This page records a search for the strain along [100] under uniaxial stress at which the minimum direct gap of HgO (Pnma) comes to 2.70 eV, with a tolerance of 0.01 eV. All runs use HSE06@PBE in GPAW. For the structures, we used geometries relaxed with r2SCAN+D3(BJ). The runs are restricted to -1.5, -0.75, 0, +0.75 and +1.5 %. No other settings can be used.

We start at 0 %, which gives 2.63 eV.

That falls short of the target. To find out which way to go, we add a run at -1.5 %, and it gives 2.69 eV. That is within the tolerance, and the search is complete.